Among 11 crystals that contain tellurium, we look for one whose Debye temperature comes to 296 K, with a tolerance of 6 K. We compute the Debye temperature candidate by candidate, using Stillinger-Weber in LAMMPS. From earlier calculations, I already know the mean nearest-neighbour distance of every candidate:

| candidate | mean nearest-neighbour distance (Å) |
|---|---|
| ZnHg3Te2S2 (Cm) | 2.54 |
| Zn2HgTe3 (Imm2) | 2.67 |
| Zn2HgTe3 (P3m1) | 2.66 |
| ZnCd2Te3 (I-4m2) | 2.73 |
| Zn5CdTeSe3S2 (Cm) | 2.44 |
| Cd4Te3Se (P-43m) | 2.71 |
| Hg4TeS3 (I-42m) | 2.58 |
| Hg5Te4Se (Cm) | 2.73 |
| Zn4Te2SeS (Amm2) | 2.47 |
| CdHg3TeS3 (P3m1) | 2.56 |
| Hg5Te4Se (I-4m2) | 2.75 |

The choice follows a trend from earlier results. In crystals that contain tellurium, the Debye temperature is mostly lower when the mean nearest-neighbour distance is larger.

The search opens with Hg4TeS3, which gives 181 K.

Because the result is too low, we move to a smaller mean nearest-neighbour distance and choose Zn5CdTeSe3S2 (2.44 Å). Its result is 304 K.

From a linear estimate based on the last two results, we expect the target near a mean nearest-neighbour distance of 2.45 Å. The nearest remaining candidate is Zn4Te2SeS, at 2.47 Å, which yields 286 K.

For the target of 296 K, the rule and the results so far narrow the mean nearest-neighbour distance to the range between 2.44 Å and 2.47 Å. None of the remaining candidates lies in that range, so the search finds no crystal. Zn5CdTeSe3S2's value of 304 K is the closest I obtain.